Screening of crystals of space group C222 that contain oxygen for a target band gap

Among 8 crystals of space group C222 that contain oxygen, one with a band gap of 3.7 eV, within 0.1 eV, is to be found. Candidates are calculated one at a time with PBEsol in VASP 6.6.1. The candidates and their volume per atom, taken from earlier calculations:

```json
[
  {"candidate": "Zr2TiGeO8", "volume per atom (Å³)": 12.6},
  {"candidate": "Hf2SnO6", "volume per atom (Å³)": 24.1},
  {"candidate": "Ge3SnO8", "volume per atom (Å³)": 11.3},
  {"candidate": "ZrGe2SnO8", "volume per atom (Å³)": 12.3},
  {"candidate": "Ti4GeSnO12", "volume per atom (Å³)": 19.8},
  {"candidate": "ZrHfSi2O8", "volume per atom (Å³)": 11.3},
  {"candidate": "ZrHf2O6", "volume per atom (Å³)": 24.6},
  {"candidate": "HfTi2GeO8", "volume per atom (Å³)": 11.8}
]
```

Among crystals of space group C222 that contain oxygen, a larger volume per atom has mostly gone with a larger band gap in earlier results. The choice is guided by this.

First candidate: Ti4GeSnO12. Result: 3.5 eV.

The result is too low, so a crystal with a larger volume per atom is taken next: Hf2SnO6, with 24.1 Å³. It gives 3.7 eV.

The target of 3.7 eV is met by this crystal. The search is complete after two runs.